## A search over thickness of a film with (11-20) faces for a chosen mean nearest-neighbour distance of AlP (wurtzite)

The aim was to find the thickness of a film with (11-20) faces at which the mean nearest-neighbour distance of AlP (wurtzite) reached 2.30 Å, within 0.01 Å. This was done with PBE calculations in ABINIT. Only the settings 3.9, 7.8, 11.7 and 15.5 Å were available for the runs.

The search began at 11.7 Å, which gave 2.35 Å. The value was too high. Since one run alone did not show which way to go, a second run followed at 7.8 Å, giving 2.34 Å. Since the last step had not gone far enough, the search continued in the same direction to 3.9 Å, which gave 2.31 Å. That value was close enough to 2.30 Å, and no further runs were made. In total the search took three runs.